Using PBEsol in ABINIT 10.8.3, the formation energy is calculated candidate by candidate until one of the 10 crystals that contain tellurium comes within 0.05 eV/atom of −0.95 eV/atom. Already available for all candidates is the mean atomic mass, given in this table.

```
candidate             mean atomic mass (u)
InCuTe2 (P-4m2)                     108.39
Mg4TeS3 (Pm-3m)                      40.12
Li2Te (antifluorite)                 47.16
ScCuTeS (Pmm2)                       67.04
Rb2TeBrF6 (Fm-3m)                    49.24
Cd4Te2SeS (Cm)                      101.98
TiGeTe4O12 (P-1)                     45.72
Bi4TeSeO4 (Cmmm)                    110.65
Ge5Te3S2 (I4/mmm)                    81.01
Cs2K3NaTeO2 (P-4m2)                  62.86
```

The choice of candidates follows a pattern seen in earlier results for crystals that contain tellurium: a higher mean atomic mass mostly comes with a higher formation energy.

1. The first candidate is Cs2K3NaTeO2, and its formation energy comes out as −1.01 eV/atom.
2. The result falls short of the target. Moving to a higher mean atomic mass, the next candidate is ScCuTeS (67.04 u), which gives −0.97 eV/atom.

That makes it the crystal sought, and the search stops after two runs.